We determine the share of Cl replaced by Br at which MgZnCl4 (C2/m) has a lattice parameter a of 3.6107 Å. The tolerance is 0.0100 Å. Calculations use LDA as implemented in SIESTA 5.4.2. Calculations are available only at 0, 37.5, 75 and 100 %.

Our first run uses 75 % and returns 3.6875 Å.

This is above the target. We probe a second setting, 0 %, to find the trend. The result is 3.5368 Å.

A linear estimate from the last two runs points to about 37 %. We run the closest available setting, 37.5 %. This yields 3.6082 Å.

With this result inside the tolerance, the search stops.